Which of 14 crystals of space group I-4m2 had an effective electron mass of 0.13 mₑ, within 0.02 mₑ? To find out, we calculated the effective electron mass of one candidate at a time, using LDA in SIESTA 5.4.2. The band gap of each candidate was already known from earlier calculations. We listed these values in the table below.

```
candidate	band gap (eV)
Mg2CdHg2Te5	0.64
AlGa2As2P	1.40
Mg2CdHg2S5	1.03
Al2CuAsSe2	0.80
HfSi2SnO8	2.76
ScNbSiGeO8	3.10
YSc2InN4	0.59
Al2CuAsS2	1.01
Hf2SiSnO8	3.44
AlGa2SbAs2	0.34
Ga2In3P5	0.97
MgScTe2I	0.71
Al2CuAsTe2	0.92
ScGeSe2I	0.78
```

From earlier results we knew that, for crystals of space group I-4m2, the effective electron mass mostly rose with the band gap. So when we needed a larger effective electron mass, we looked at candidates with a larger band gap. We started with Ga2In3P5. Its effective electron mass was 0.08 mₑ. The last value was too low, so we looked for a larger band gap. With 1.03 eV, Mg2CdHg2S5 fit, and it gave 0.13 mₑ. Its result fell within the tolerance of the target, and we ended the search after two runs.